### Selecting a crystal from crystals that contain tin by its effective electron mass

Which of 10 crystals that contain tin has an effective electron mass of 0.25 mₑ, within 0.02 mₑ? I calculate the effective electron mass with r2SCAN in the unnamed plane-wave code, one candidate at a time. The crystal structures used here had been relaxed beforehand with PBEsol. Earlier calculations provide the band gap for all candidates, as follows.

| candidate | band gap (eV) |
|---|---|
| SiGeSn4N8 (Pm) | 1.3 |
| SnCO4 (C2/m) | 2.0 |
| TiSi3Sn2O12 (P2) | 4.0 |
| Si2GeSn3N8 (Pm) | 1.8 |
| Si2SnO6 (C222) | 3.9 |
| Sn3CO8 (R3m) | 0.9 |
| Mg4Si2GeSnN8 (P1) | 3.2 |
| Ba2SnPbO6 (I4/m) | 0.7 |
| Sn2CN4 (Pm) | 0.3 |
| Ba2CaSn3O9 (Cmmm) | 1.9 |

Among crystals that contain tin, a larger band gap has mostly gone with a larger effective electron mass in earlier results, and this guides my choice.

1. My first run is for Si2SnO6, and the result is 0.62 mₑ.
2. That is too high, so I take a crystal with a smaller band gap next: Si2GeSn3N8, whose band gap is 1.8 eV. It gives 0.26 mₑ.

With this crystal the search is complete after two runs.